At what strain along [11-20] under uniaxial stress does the minimum direct gap of GaP (wurtzite) reach 1.05 eV, within 0.01 eV? Calculations with PBE in FLEUR MaX-R8.1 answer this. No setting other than -1.2, 0, +1.2 and +2.4 % is open for a run.

At 0 %, the first result is 1.29 eV.

The value is above the target. A second run at -1.2 % is needed to find the direction. It gives 1.30 eV.

The last step went the wrong way. The next run is at +1.2 %, on the other side. It gives 1.17 eV.

The last two points, joined by a straight line, meet the target at about +3.4 %. The closest setting on offer is +2.4 %. There the value is 1.05 eV.

This lies close enough to the target of 1.05 eV. The search stops after four runs.

The following table collects the runs discussed above, from first to last.

| strain (%) | minimum direct gap (eV) |
|---|---|
| 0 | 1.29 |
| -1.2 | 1.30 |
| 1.2 | 1.17 |
| 2.4 | 1.05 |